## Setting the biaxial strain in the (001) plane to obtain a target mean nearest-neighbour distance for AlB2N3 (P-4m2)

The task is to find the biaxial strain in the (001) plane at which AlB2N3 (P-4m2) has a mean nearest-neighbour distance of 1.659 Å, to within 0.001 Å, using calculations with r2SCAN+D3(BJ) in VASP. For this task, the runs have been set up at 0, +0.5, +1 and +1.5 % and at no other settings.

A first run at +1.5 % gives a value of 1.671 Å. Since the value is too high and stretching a crystal usually moves its atoms apart, there is no need to test settings on the other side. The next run, at +0.5 %, produces 1.663 Å. If we draw a straight line through the two most recent results, it meets the target near 0.00 %. We therefore run at 0 %, the closest setting we can use, and get 1.659 Å. That is close enough to the target of 1.659 Å, and the search stops after three runs.